### Finding the pressure that gives Y2MgGeS6 (P-6m2) a chosen density of states near the Fermi level

The question is this. At what pressure does the density of states near the Fermi level of Y2MgGeS6 (P-6m2) reach 0.28 states/eV per atom, within 0.01 states/eV per atom? We answer it with PBE calculations in VASP. Only a fixed set of settings is allowed: 0, 2, 4 and 8 GPa.

The first run is at 0 GPa. It gives 0.44 states/eV per atom.
Starting at an extreme setting gave a value that was too high. Only one direction is now open. The next run uses 2 GPa and returns 0.39 states/eV per atom.
Fit a straight line to the last two points. It meets the target at about 6.4 GPa. So the next run is at 8 GPa, the nearest setting, and gives 0.28 states/eV per atom.
That lies within the tolerance. The search is complete after three runs.